One candidate at a time, MACE-MPA-0 runs in MACE look for a crystal among 12 crystals of space group Pm that contain oxygen with a density of 6.58 g/cm³, within 0.10 g/cm³.

Known mean atomic mass of the candidates:

```
candidate,mean atomic mass (u)
Zn3CoO4,39.88
CdSnO2,65.78
TiCdH2O4,28.29
BeSiCO,16.28
MgZn3O4,35.56
CaHfTiPbO6,56.96
LaYH2O4,36.73
Mg2ZnCdS2O2,40.31
GaIn3O6,51.02
YGaH2O4,28.08
ZnGa2In2CuO8,44.71
NaLiSc2Hf4O12,51.29
```

For crystals of space group Pm that contain oxygen, earlier results suggest that the density is mostly higher where the mean atomic mass is higher, so the choice follows the mean atomic mass.

BeSiCO comes first. Its density is 2.87 g/cm³.

To go up, the next choice is CaHfTiPbO6, whose mean atomic mass of 56.96 u is higher. It gives 7.03 g/cm³.

Linear estimate: a mean atomic mass of about 52.56 u. Nearest remaining candidate NaLiSc2Hf4O12 (51.29 u), result 7.15 g/cm³.

Against the rule of thumb, NaLiSc2Hf4O12 lands further from the target. The mean atomic mass alone does not decide the result, and the search continues. To come down, the next choice is ZnGa2In2CuO8, whose mean atomic mass of 44.71 u is lower. It gives 6.11 g/cm³.

The linear estimate from the last two results is a mean atomic mass of about 47.68 u. The closest remaining candidate is GaIn3O6, at 51.02 u: 6.53 g/cm³.

With this result the search has found its crystal, after five runs.